The question is this. At which pressure does the density of ZrN (rock salt) reach 7.595 g/cm³, within 0.010 g/cm³? Calculations with PBEsol in Quantum ESPRESSO 7.5 will answer it. Runs are possible at 0, 2.5, 5 and 7.5 GPa, and at no other setting.

We begin at 0 GPa. The result is 7.403 g/cm³. So far the result is too low. It is known that pressure raises the density. The search therefore moves to 5 GPa. The value there is 7.536 g/cm³. The last two runs define a straight line. It meets the target at roughly 7.2 GPa. The closest setting available is 7.5 GPa, with a result of 7.601 g/cm³. That value falls within the tolerance, and the search stops here.